Using the unnamed code with r2SCAN, we calculate the electron affinity of 8 films with (11-20) faces one by one until one comes to 4.4 eV, within 0.1 eV. All crystals entered the calculations in structures previously relaxed with LDA.

Below is the band gap of each candidate, as obtained in earlier calculations.

```
candidate         crystal structure             film  band gap (eV)
Ga2AsP(11-20)                   R3m            3.9 Å           1.94
Zr2SN2(11-20)              P6_3/mmc            3.6 Å           1.32
SiGe3(11-20)                    R3m  9.8 Å, H-capped           1.26
Ga5AsP2N2(11-20)                R3m            3.6 Å           2.52
Hg2AsI(11-20)                   R3m            4.4 Å           2.39
MgSnTeS(11-20)                  R3m           10.1 Å           0.81
Al2InBSb4(11-20)                R3m           10.5 Å           0.50
MgSnN2(11-20)                   R3m            8.4 Å           0.46
```

The choice is guided by earlier results for films with (11-20) faces: where the band gap is larger, the electron affinity is mostly smaller.

The first candidate is Hg2AsI(11-20), and its electron affinity comes out as 3.4 eV. The value is short of the target, so we pick MgSnTeS(11-20), whose band gap is smaller at 0.81 eV. The calculation gives 3.7 eV. The result falls short of the target. We move to a smaller band gap and take MgSnN2(11-20) (0.46 eV), which yields 4.7 eV. A straight line through the last two results puts the target at a band gap of about 0.56 eV. Of the remaining candidates, Al2InBSb4(11-20) comes nearest (0.50 eV), and it gives 4.2 eV. The search ends without a match. From the results so far and the rule that guided the search, the wanted crystal should have a band gap between 0.46 eV and 0.50 eV, but none of the untried candidates lies in that range. The closest result was that of Al2InBSb4(11-20), at 4.2 eV.